For YN (rock salt), which share of N replaced by P brings the bulk modulus to 86.91 GPa, give or take 3.00 GPa? We find out by running PBE in VASP 6.6.1. Calculations can be done at 0, 25, 50, 75 and 100 % and at no other settings.

Starting at 50 %, we obtain 105.38 GPa. That is too high, and one run cannot tell us which way to go, so we try 0 % next. It gives 159.54 GPa. A linear estimate from the last two points puts the target near 67 %, so we run at 75 %, the closest setting, and get 93.44 GPa. Still short of the target, so we push on to 100 %, which gives 85.64 GPa. That meets the target, so we stop after four runs. Between the runs, interpolation suggests 86.91 GPa is reached precisely at about 95.9 %.